## Finding the pressure that gives CdSnO2 (P4mm) the right mean nearest-neighbour distance

The aim here is to find the pressure at which the mean nearest-neighbour distance of CdSnO2 (P4mm) reaches 2.211 Å, within 0.001 Å. Calculations with rev-vdW-DF2 in VASP 6.6.1 provide the answer. Runs are available at 0, 0.5, 1 and 2 GPa and at no other settings.

The search begins at 0 GPa, where the result is 2.224 Å.
So far the result is too high. Physics offers a guide here: pressure usually brings the atoms closer together. Following that hint, the next run uses 1 GPa and yields 2.217 Å.
Fitting a straight line to the last two points puts the target near 1.86 GPa. At 2 GPa, the nearest setting available, the result is 2.212 Å.
That is within the tolerance, so the search ends there, after three runs.